For Cd5Se2S3 (R3m), which biaxial strain in the (0001) plane brings the volume per atom to 27.01 Å³, within 0.04 Å³? We calculate it with PET-MAD-S 1.6, using UPET 0.3.1. The settings we can actually compute are 0, +1, +2 and +3 %, and no others.

Run one, at 0 %: 26.69 Å³. So far the result is too low. The physics helps here: stretching a crystal usually gives it more volume. Following that, we run +2 % and obtain 27.27 Å³. A straight line through the last two runs reaches the target at about +1.1 %. The nearest available setting is +1 %, and it gives 26.98 Å³. That is within the tolerance, so the search stops here.